The task: find among 11 crystals that contain tungsten one whose volume per atom is 17.158 Å³, within 0.200 Å³. I worked through the candidates one at a time with BEEF-vdW in VASP 6.6.1.

For every candidate, the mean atomic mass is already known:

| candidate | structure | mean atomic mass (u) |
|---|---|---|
| VIr4W3 | Imm2 | 171.4 |
| Ni2Pt2W | C2/m | 138.3 |
| HfWSi | Pnma | 130.1 |
| W4Si3Ge5 | Imm2 | 98.6 |
| W3N | P6_322 | 141.4 |
| WSi2 | I4/mmm | 80.0 |
| Ta2PtW | Ama2 | 185.2 |
| Ta5Pt2W | P-4m2 | 184.8 |
| WMo2Te4Se2 | P3m1 | 116.0 |
| WSiC2 | P6_3mc | 59.0 |
| Ni4WMo3O16 | C2 | 40.1 |

Among crystals that contain tungsten, earlier results suggest that a higher mean atomic mass mostly goes with a larger volume per atom. That gave me a way to choose.

I began with WSiC2 and got 11.775 Å³.

The result is below the target, so I picked HfWSi, whose mean atomic mass is higher at 130.1 u. It gives 16.628 Å³.

A linear estimate points to a mean atomic mass of roughly 137.9 u. Among the remaining crystals, Ni2Pt2W is closest at 138.3 u, and its result is 13.894 Å³.

Against the rule of thumb, the result for Ni2Pt2W drifted away from the target. The mean atomic mass alone does not decide, and I went on. Since the value is too low, I chose Ta5Pt2W, with a mean atomic mass of 184.8 u, which is higher. The result is 17.316 Å³.

This is the crystal I was looking for, and the search ends after four runs.